Finding the biaxial strain in the plane normal to [001] that gives GeS2 (2H-MoS2 type) a chosen shortest interatomic distance

For GeS2 (2H-MoS2 type), the shortest interatomic distance should reach 2.453 Å, within 0.002 Å. The biaxial strain in the plane normal to [001] needed is found with PBE+D3(BJ) in the unnamed code. Calculations are available only at -3.47, -2.8, -0.84 and 0 %.

At -2.8 %, the first run gives 2.461 Å. The value so far is too high. Since stretching a crystal usually moves its atoms apart, the next setting is -3.47 %, which gives 2.452 Å. That lies close enough to the target of 2.453 Å, and the search stops here.